The in-plane stress of Al2SbP (R3m) is to reach 2.0 GPa, within 0.2 GPa, by choice of the biaxial strain in the (0001) plane. Runs use PBEsol in VASP. The settings open to calculation are -1.6, -0.8, +0.8 and +1.6 %, and no others.

At -0.8 % the result is -1.1 GPa. The value so far is too low. Since more stretching needs more tensile stress, the next run uses +1.6 %, which gives 2.1 GPa. This meets the target within the tolerance. The search ends after two runs. Exactly 2.0 GPa lies at about +1.525 %, by interpolation between runs.